Among 12 crystals that contain zirconium, which reaches a formation energy of -1.769 eV/atom to within 0.100 eV/atom? Quantum ESPRESSO 7.5 calculations with PBE, one candidate at a time, will tell. The candidates and their known mean atomic mass:

```
candidate,structure,mean atomic mass (u)
BaSrZrMnO6,Pmmm,47
SrZrO3,Pnma,45
Zr2HfZn,Heusler,107
ZrSnPb2O6,P4mm,72
ZrHfSi4,Amm2,64
Zr3Sn3N8,P-6,53
ZrTa2CdO8,Cm,58
ZrHf2C3,Immm,81
ZrHfO4,I4_1/amd,56
Zr2HfSe6,I4/mmm,93
ZrW3O8,P-4m2,64
Zr2SnPbO6,Pmm2,60
```

Among crystals that contain zirconium, a higher mean atomic mass has mostly gone with a higher formation energy in earlier results, and the search uses this. Starting with ZrW3O8, the formation energy comes out at -2.060 eV/atom. Too low, so next comes a crystal with a higher mean atomic mass: ZrSnPb2O6, at 72 u. It gives -1.922 eV/atom. A straight line through the last two results puts the target at a mean atomic mass of about 81 u. Nearest among the rest is ZrHf2C3 (81 u), which gives -0.972 eV/atom. No crystal was found. Judging by the results and the search rule, the mean atomic mass should lie between 72 u and 81 u, yet every remaining candidate falls outside this interval. Closest was ZrSnPb2O6, with -1.922 eV/atom.